Among 9 crystals that contain oxygen, one is wanted with a maximum atomic spin moment of 4.0 μB, give or take 0.1 μB. The maximum atomic spin moment comes from LDA calculations in CP2K, run for one candidate at a time. Before these calculations, all structures had been relaxed with PBE. The table below lists the density of states near the Fermi level of each candidate, taken from earlier calculations.

| candidate | DOS within 0.2 eV of the Fermi level (states/eV per atom) |
|---|---|
| MoSnO4 (Cmmm) | 0.391 |
| Y2MnFeO6 (Fm-3m) | 0.238 |
| TiVO4 (I-4m2) | 0.536 |
| Mn2SbAsO6 (R3m) | 0.150 |
| Ca2VAsO6 (I4/m) | 0.440 |
| YTiO3 (P3m1) | 0.485 |
| KLaCr2O6 (P4/mmm) | 0.512 |
| VBiO3 (P4mm) | 0.460 |
| La2TiFeO6 (P4/mmm) | 0.298 |

In earlier results for crystals that contain oxygen, the ones with a higher density of states near the Fermi level mostly had a smaller maximum atomic spin moment. This serves as a guide for the search.

The first crystal calculated is Ca2VAsO6. Its maximum atomic spin moment is 1.8 μB. Too low. Moving to a lower density of states near the Fermi level, the next choice is Y2MnFeO6 (0.238 states/eV per atom), which yields 3.5 μB. A linear estimate based on the last two results gives a density of states near the Fermi level of about 0.179 states/eV per atom. Since Mn2SbAsO6 is nearest among those left, at 0.150 states/eV per atom, it is calculated next and gives 3.9 μB. So this is the crystal in question, and the search stops after three runs.